Goal: among 13 crystals of space group R3m that contain carbon, find one whose density is 4.488 g/cm³ within 0.100 g/cm³. Calculations use GFN1-xTB in tblite 0.8.0, one crystal at a time. For all candidates, the mean atomic mass is known in advance:

| candidate | mean atomic mass (u) |
|---|---|
| Si6Ge2PbC5 | 42 |
| TiSi4C5 | 22 |
| Si6SnC | 37 |
| Si2Ge2PbC5 | 47 |
| TiSi6C7 | 21 |
| Ti4C3 | 33 |
| Ti6VC2N5 | 31 |
| Si6SnC7 | 27 |
| Ge3C2 | 48 |
| SiGe2C | 46 |
| Si3Ge3PbC | 65 |
| SiC4 | 15 |
| SiGe3PbC5 | 51 |

Earlier results show a trend for crystals of space group R3m that contain carbon. A higher mean atomic mass usually comes with a higher density. We choose candidates with this in mind. We start with Ge3C2, which gives 5.224 g/cm³. This is too high, so we pick a crystal with a lower mean atomic mass: Si6SnC, at 37 u. It gives 3.142 g/cm³. Too low. Next is Si2Ge2PbC5, whose mean atomic mass is higher, at 47 u. The result is 6.100 g/cm³. A line through the last two points suggests a mean atomic mass of roughly 42 u. Among those left, Si6Ge2PbC5 is closest at 42 u and gives 4.459 g/cm³. This crystal is the one we were looking for.